### Finding the pressure at which CaZrO3 (cubic perovskite) reaches a target lattice parameter a

This section asks which pressure gives CaZrO3 (cubic perovskite) a lattice parameter a of 4.0767 Å, within 0.0020 Å, and answers it with PBEsol calculations in VASP. Calculations can be done at 0, 1.5, 3 and 4.5 GPa and at no other setting.

A first calculation at 0 GPa yields 4.1006 Å. It is known that pressure usually shortens the lattice parameters. With the current value too high, the search continues at 1.5 GPa, which yields 4.0886 Å. A linear estimate from the last two runs puts the target at about 3.0 GPa. The nearest available setting, 3 GPa, gives 4.0770 Å. This agrees with 4.0767 Å to within the tolerance, and the search is complete.